### Selecting from crystals of space group P3m1 by effective hole mass

This section searches 9 crystals of space group P3m1 for one with an effective hole mass of 0.559 mₑ, within 0.100 mₑ, calculating one candidate at a time with PBEsol in the unnamed plane-wave code. From earlier calculations, the band gap of every candidate is already known, as listed below.

| candidate | band gap (eV) |
|---|---|
| Sc3GaIn2N6 | 0.964 |
| YAlAsN | 1.620 |
| MgZn5Te5S | 0.580 |
| TiZnN2 | 1.034 |
| Al4SbAs2P | 0.495 |
| GaAgO2 | 0.499 |
| ZrSiSn2O8 | 2.938 |
| AlGa2BN4 | 2.856 |
| ZrSi3C4 | 0.498 |

For crystals of space group P3m1, earlier results point to a trend: a larger band gap mostly comes with a larger effective hole mass. The choice of candidates follows it. Starting with ZrSiSn2O8, the calculation gives 3.411 mₑ. For MgZn5Te5S, chosen for its smaller band gap of 0.580 eV after a result that was too high, the calculation gives 0.261 mₑ. A straight line through the last two results puts the target at a band gap of about 0.803 eV. Of the candidates left, Sc3GaIn2N6 comes nearest (0.964 eV), and it gives 0.585 mₑ. That is close enough to 0.559 mₑ, so the search stops after three runs.